### Searching over the strain along [100] under uniaxial stress for a wanted uniaxial stress in CaCoO2 (P4/mmm)

The aim is to find the strain along [100] under uniaxial stress at which CaCoO2 (P4/mmm) has a uniaxial stress of 2.701 GPa, to within 0.300 GPa. The runs use PBE in VASP. Only a fixed set of settings can be run here: -2, -1, +1 and +2 %.

We start at +1 % and get 1.533 GPa. So far the result is too low. We know that more stretching needs more tensile stress. That points to +2 %, which gives 2.781 GPa. That is within the tolerance, so the search stops here.